I wanted to find the pressure at which NaBi (P4/mmm) has a lattice parameter a of 3.449 Å (tolerance 0.003 Å), so I ran SIESTA with PBE at several settings. Of all the settings, only 0, 0.5, 1 and 1.5 GPa are open to me for runs.

I began with 0 GPa, which gave 3.471 Å.

The last result was too high, and since pressure usually shortens the lattice parameters, 0.5 GPa was the sensible next setting. That run gave 3.455 Å.

The last step went the right way but not far enough, so I went on to 1 GPa. It gave 3.441 Å.

I could not find a setting within the tolerance. The target, 3.449 Å, lies between what I got for 0.5 GPa and for 1 GPa, which are next to each other in the list. 0.5 GPa is closer, with 3.455 Å, and linear interpolation suggests the target would be reached near 0.71 GPa.